For NbGe2 (I4/mmm), the strain normal to the plane depends on the biaxial strain in the (001) plane. The aim is a strain normal to the plane of -0.62 %, within 0.08 %. We calculate it with MACE-MPA-0 in MACE 0.3.16. The choice of setting is limited. A run can be made at -1.5, -0.75, +0.75 and +1.5 % only.

The search starts at +1.5 %, which gives -0.80 %. So far the result is too low. It is known that a crystal that is stretched in a plane usually gets thinner across it. The search therefore moves to -0.75 %. The value there is 0.41 %. Between -0.75 % and +1.5 % the value must pass the target. The setting +0.75 % lies in that interval. It gives -0.41 %. Neither +0.75 % nor +1.5 % gives a result within the tolerance, although the target of -0.62 % lies between them. No other setting lies in between. The closest result is -0.80 %, from +1.5 %. A straight line between the two points meets the target near +1.15 %.